Finding the biaxial strain in the (001) plane that gives Cd2SeS (P-4m2) the right volume per atom

Calculations with PBE in GPAW 26.7.0 are used to track down the biaxial strain in the (001) plane at which the volume per atom of Cd2SeS (P-4m2) comes to 27.69 Å³, allowing a margin of 0.04 Å³. Because runs can only be performed at -3.6, -2.4, -1.2 and 0 %, the question comes down to choosing among these settings.

At −3.6 %, the opening run comes out at 26.96 Å³.

So far the result is too low. Physics offers a guide here: stretching a crystal usually gives it more volume. Following that hint, the next run uses −1.2 % and yields 27.46 Å³.

Fitting a straight line to the last two points puts the target near −0.1 %. At 0 %, the nearest setting available, the result is 27.67 Å³.

This result is close enough to the target of 27.69 Å³, and the search stops.